# Finding the biaxial strain in its plane that gives InGe2SbS5 (single layer) the wanted film height

Which biaxial strain in its plane gives InGe2SbS5 (single layer) a film height of 12.168 Å, within 0.020 Å? Calculations with r2SCAN in the unnamed plane-wave code settle this. The workflow accepts only 0, +1.2, +2.4 and +3.6 % as settings, so the answer has to come from this list.

We begin with 0 %, which gives 12.444 Å.

Our first run sits at an extreme setting, and its value comes out too high. Only settings on one side remain, so we try +2.4 % next, which gives 12.173 Å.

That is within the tolerance, so no further runs are needed.